I want the volume per atom of YPbPS (P4/mmm) to come to 24.99 Å³, within 0.08 Å³, and I search for the biaxial strain in the (001) plane that achieves this with r2SCAN calculations in VASP. Runs are available at -1.2, 0, +1.2 and +2.4 % and at no other setting.

I start at 0 % and get 24.53 Å³.

The current result is too low. I use the fact that stretching a crystal usually gives it more volume to choose the side, and run +1.2 %. The result is 25.04 Å³. The result lies within the tolerance, so I am done after two runs.